At which biaxial strain in the (100) plane does the maximum zone-centre phonon frequency without LO shift of Sc3In2N5 (Immm) come to 574.83 cm⁻¹, within 1.00 cm⁻¹? Calculations with PBEsol, carried out in the unnamed code, are used to answer this. Runs are possible at -1.5, 0, +1.5 and +3 %, and at no intermediate or other setting.

At 0 %, the first calculation yields 596.51 cm⁻¹. This exceeds the target. To learn which way to go, a second run is made at -1.5 %, which gives 604.18 cm⁻¹. A straight line through the last two runs reaches the target at about +4.2 %. The nearest available setting is +3 %, which gives 575.10 cm⁻¹. This result is acceptable within the tolerance, which ends the search.